Runs with PET-OMAD-S in UPET 0.3.1 are used to find the share of Ga replaced by Al that brings the linear thermal expansion coefficient at 300 K of GaAs (zinc blende) to 5.7 ×10⁻⁶/K, within 0.1 ×10⁻⁶/K. The choice is limited to 0, 25, 50, 75 and 100 %, since runs are possible only there.

The first run, at 0 %, gives 6.3 ×10⁻⁶/K. At the first setting, which lies at one end of those available, the value is too high. It follows that the next candidate is 50 %. This run gives 5.0 ×10⁻⁶/K. By a straight line through the last two points the target lies at about 23 %. The run at 25 %, nearest to it, gives 5.7 ×10⁻⁶/K. That is close enough to 5.7 ×10⁻⁶/K. The search needed three runs in all.